Among 13 crystals of 5 elements, the aim is to find a crystal with a maximum zone-centre phonon frequency without LO shift of 837.49 cm⁻¹, within 20.00 cm⁻¹. The calculations use PBE in VASP 6.6.1 and treat one candidate at a time. The table below gives the known mean atomic mass of each candidate.

```json
[
  {"candidate": "SrLaTlWO6 (F-43m)", "mean atomic mass (u)": 71.07},
  {"candidate": "KNaTaNbO6 (Pmmm)", "mean atomic mass (u)": 43.19},
  {"candidate": "SrLaNbZnO6 (F-43m)", "mean atomic mass (u)": 48.08},
  {"candidate": "BaNaAgSnSe4 (C2)", "mean atomic mass (u)": 87.85},
  {"candidate": "Al2In2SbAs2P (C2)", "mean atomic mass (u)": 73.27},
  {"candidate": "BaSrHfPbO6 (Pmm2)", "mean atomic mass (u)": 70.66},
  {"candidate": "CuAu2TeS3I (Cm)", "mean atomic mass (u)": 101.02},
  {"candidate": "SrZrHfSnO6 (R3m)", "mean atomic mass (u)": 57.20},
  {"candidate": "KSrCO3F (P-6m2)", "mean atomic mass (u)": 29.39},
  {"candidate": "KNaNbVO6 (Pmmm)", "mean atomic mass (u)": 30.19},
  {"candidate": "BaCaYPO6 (F-43m)", "mean atomic mass (u)": 39.33},
  {"candidate": "KLaMgMoO6 (F-43m)", "mean atomic mass (u)": 39.43},
  {"candidate": "SrMgHfTiO6 (Pmmm)", "mean atomic mass (u)": 43.43}
]
```

Since earlier results for crystals of 5 elements show that those with a higher mean atomic mass mostly have a lower maximum zone-centre phonon frequency without LO shift, the mean atomic mass of each candidate offered a guide to where its maximum zone-centre phonon frequency without LO shift would lie.

For the first candidate, BaSrHfPbO6, the calculated maximum zone-centre phonon frequency without LO shift is 730.82 cm⁻¹.

This is too low, so a crystal with a lower mean atomic mass is next: SrZrHfSnO6, whose mean atomic mass is 57.20 u. It gives 799.61 cm⁻¹.

According to a straight line through the last two results, a mean atomic mass of about 49.79 u should meet the target. The closest of the remaining crystals is SrLaNbZnO6, with 48.08 u, which gives 807.32 cm⁻¹.

The result lies below the target. The next candidate therefore has a lower mean atomic mass: SrMgHfTiO6, at 43.43 u, which gives 839.22 cm⁻¹.

This matches the target of 837.49 cm⁻¹, so the search stops with this crystal.